**Determination of the biaxial strain in the (001) plane that gave K2SnBr6 (Fm-3m) the wanted volume per atom**

Calculations with SevenNet-0 in SevenNet were run to find the biaxial strain in the (001) plane that brought the volume per atom of K2SnBr6 (Fm-3m) to 35.40 Å³ within 0.04 Å³. No runs could be made outside the settings -1.6, -0.8, 0, +0.8 and +1.6 %.

The search started at 0 %, which gave 35.15 Å³. The last result was too low. The next setting, +0.8 %, was chosen on the side indicated by the fact that stretching a crystal usually gives it more volume. It gave 35.38 Å³. This satisfied the target value, 35.40 Å³, within the tolerance. The search was stopped after two runs.